### The biaxial strain in the (001) plane at which ZnCd3Se2S2 (Pm) reaches the in-plane stress I was after

At which biaxial strain in the (001) plane does the in-plane stress of ZnCd3Se2S2 (Pm) come to 1.766 GPa, within 0.200 GPa? I tried to answer this with SevenNet-0 calculations in SevenNet. I could only run the calculations at -2.4, -1.2, +1.2 and +2.4 %, so the answer has to come from those settings.

I began with +1.2 %, which gives 0.948 GPa. So far the value was too low. It is well established that more stretching needs more tensile stress, so the next setting to try was +2.4 %, and it gave 1.871 GPa. That result lies within the tolerance, so two runs were all it took.